The task: find, among 8 elemental crystals, a crystal whose bulk modulus is 45 GPa within 5 GPa. We run rVV10 in the unnamed plane-wave code, one candidate at a time.

Earlier calculations provide the mean nearest-neighbour distance for every candidate, listed in the following table.

```json
[
  {"candidate": "C (R-3m)", "mean nearest-neighbour distance (Å)": 1.4263},
  {"candidate": "La (fcc)", "mean nearest-neighbour distance (Å)": 3.7488},
  {"candidate": "Y (fcc)", "mean nearest-neighbour distance (Å)": 3.5712},
  {"candidate": "C (diamond)", "mean nearest-neighbour distance (Å)": 1.5521},
  {"candidate": "Sc (fcc)", "mean nearest-neighbour distance (Å)": 3.2507},
  {"candidate": "Ac (fcc)", "mean nearest-neighbour distance (Å)": 4.0191},
  {"candidate": "Te (P3_121)", "mean nearest-neighbour distance (Å)": 2.9286},
  {"candidate": "Se (P3_121)", "mean nearest-neighbour distance (Å)": 2.4666}
]
```

Among elemental crystals, a larger mean nearest-neighbour distance has mostly gone with a lower bulk modulus in earlier results. That guides which candidate we try.

The first calculation, for Sc, gives a bulk modulus of 54 GPa. That is too high, so the next pick has a larger mean nearest-neighbour distance: Y, at 3.5712 Å. It gives 42 GPa. That is close enough to 45 GPa. This crystal is the answer, and the search took two runs.